The density of states near the Fermi level of Ni2SnBi (P-6m2) as a function of pressure

Using PBEsol in the unnamed plane-wave code, we look for the pressure at which Ni2SnBi (P-6m2) reaches a density of states near the Fermi level of 0.50 states/eV per atom, allowing a deviation of 0.01 states/eV per atom. It is worth keeping in mind that the runs are limited to a fixed set of settings, namely 0, 4, 8 and 16 GPa.

Our first run is at 0 GPa. It gives 0.55 states/eV per atom.

Since the first run, made at the end of the range, gave a value that was too high, every setting that could lower it lies on the same side. We take 4 GPa next and find 0.52 states/eV per atom.

A straight line through the last two runs reaches the target at about 6.7 GPa. The nearest setting available is 8 GPa, which gives 0.50 states/eV per atom.

This agrees with the target within the tolerance, which concludes the search.